A crystal with a minimum direct gap of 0.802 eV within 0.040 eV is sought among 10 crystals of space group Pmm2 that contain phosphorus. The calculations, performed one candidate at a time, employ PBE in FLEUR. Prior to these calculations, all structures had been relaxed using PBEsol.

The candidates and their known mean atomic mass are listed as follows.

```json
[
  {"candidate": "Al4SbAsP2", "mean atomic mass (u)": 45.82},
  {"candidate": "AlInAsP", "mean atomic mass (u)": 61.92},
  {"candidate": "Al2In2Sb3P", "mean atomic mass (u)": 84.98},
  {"candidate": "GaIn3P4", "mean atomic mass (u)": 67.26},
  {"candidate": "AlGa3P4", "mean atomic mass (u)": 45.01},
  {"candidate": "AlTlAsP", "mean atomic mass (u)": 84.31},
  {"candidate": "Al4SbAs2P", "mean atomic mass (u)": 51.31},
  {"candidate": "Mg3AsP", "mean atomic mass (u)": 35.76},
  {"candidate": "AlGaAsP", "mean atomic mass (u)": 50.65},
  {"candidate": "LuGaAsP", "mean atomic mass (u)": 87.65}
]
```

For crystals of space group Pmm2 that contain phosphorus, prior data suggest that the mean atomic mass and the minimum direct gap move in opposite directions: a higher mean atomic mass mostly coincides with a smaller minimum direct gap. This relation is used to guide the search.

Calculation of the minimum direct gap of Mg3AsP, the first candidate, gives 1.250 eV.

With the result too high, Al4SbAs2P is selected for its higher mean atomic mass (51.31 u). Its calculated value is 0.955 eV.

Drawing a straight line through the last two points, the target corresponds to a mean atomic mass near 59.37 u. Of those left, AlInAsP is closest at 61.92 u, and its result is 1.104 eV.

The result for AlInAsP moved away from the target, contrary to the rule of thumb, indicating that the mean atomic mass is not the only factor. The search continues. With the result too high, GaIn3P4 is selected for its higher mean atomic mass (67.26 u). Its calculated value is 0.814 eV.

This crystal is therefore the one sought, and the search ends after four runs.